# La2ScAlO6 (R-3): the biaxial strain in the (0001) plane for a given in-plane stress

At which biaxial strain in the (0001) plane does the in-plane stress of La2ScAlO6 (R-3) reach 6.91 GPa, within 0.70 GPa? Calculations with PET-OMat-S in UPET answer this. Runs are possible only at -2, -1, +1 and +2 %.

The first run, at +1 %, gives 3.44 GPa.

So far the value is too low. It is known that more stretching needs more tensile stress. This points to +2 % as the next setting. The result is 6.69 GPa.

The result is close enough to the target. No further runs are needed.